# Biaxial strain in the (0001) plane needed for a target volume per atom in InBSbP (R3m)

InBSbP (R3m): vary biaxial strain in the (0001) plane until the volume per atom is 21.95 Å³ (tolerance 0.08 Å³). Calculated with PBEsol using Quantum ESPRESSO. Runs are available only at -1.5, 0, +1.5 and +3 %.

At 0 %: 21.48 Å³.

The result is too low, and stretching a crystal usually gives it more volume. That points to +1.5 %, which was run next and gives 22.00 Å³.

The result is close enough to 21.95 Å³. Search ends.